This entry seeks the share of Mo replaced by Re at which Mo2SbS2 (P2_1/m) has a mean nearest-neighbour distance of 2.4403 Å. A deviation of 0.0020 Å is accepted. The runs use PBE in GPAW. Runs are available only at the following settings: 0, 25, 50, 75 and 100 %.

The first run, at 25 %, gives 2.4516 Å. The value is too high. One run gives no direction. The second run, at 50 %, yields 2.4398 Å. The run at 50 % gives 2.4398 Å. This is close enough to 2.4403 Å. In total, two runs were needed. Interpolating between the runs gives about 48.9 % for exactly 2.4403 Å.